### Crystals of space group Imm2 that contain tellurium screened by longitudinal speed of sound

PBEsol calculations in the unnamed plane-wave code, done one candidate at a time, are used to find which of 10 crystals of space group Imm2 that contain tellurium has a longitudinal speed of sound within 0.1 km/s of 3.8 km/s. Each candidate is listed with its mean atomic mass, which is known beforehand.

```
candidate    mean atomic mass (u)
Cd3TeSeS                       96
Ag2GeTeS2                      80
Hg3TeSeS                      140
Zn2CdHg2Te5                   128
MgCdHg3Te5                    138
Cu2GeTeS2                      65
Mg2Zn2CdTe5                    93
Zn5TeSe2S2                     68
Cd4HgTe4Se                    124
Cu2GeTe3                       97
```

The choice is guided by earlier results for crystals of space group Imm2 that contain tellurium, in which a higher mean atomic mass mostly goes with a lower longitudinal speed of sound.

The first candidate is Hg3TeSeS, and its longitudinal speed of sound comes out as 2.9 km/s.

The value is too low. Cu2GeTe3, whose mean atomic mass is lower at 97 u, comes next and gives 3.8 km/s.

That is within the tolerance, so the search ends with this crystal.